## Finding the pressure that gives ScAlO3 (R32) a chosen lattice parameter a

For ScAlO3 (R32) we are looking for the pressure that gives a lattice parameter a of 5.006 Å, with a tolerance of 0.002 Å. The calculations use rigid-ion Morse in LAMMPS. The settings we can run are 0, 2, 4 and 8 GPa, and those are the only ones available to us.

The first run is at 4 GPa, and it gives 5.029 Å.
The result is too high. It helps to recall that pressure usually shortens the lattice parameters. Following that, we try 8 GPa, which gives 5.005 Å.
This one is on target: 8 GPa gives 5.005 Å. In all, we needed two runs.